## Adjustment of pressure to set the lattice parameter a of Co2CuBiO4 (C2/m)

The aim was to find the pressure at which the lattice parameter a of Co2CuBiO4 (C2/m) reached 12.4616 Å, within 0.0200 Å. This was answered with LDA calculations in CP2K. Runs were possible only at the following settings: 0, 5, 10, 15 and 20 GPa.

The search began at 0 GPa, which gave 12.6813 Å. So far the value had been too high. It is known that pressure usually shortens the lattice parameters. On that basis 5 GPa was chosen next, and it gave 12.5638 Å.

The last two runs, joined by a straight line, met the target near 9.3 GPa. The next run used 10 GPa, as near as was available, and gave 12.4688 Å. With this the target was reached within the tolerance. The search took three runs in total.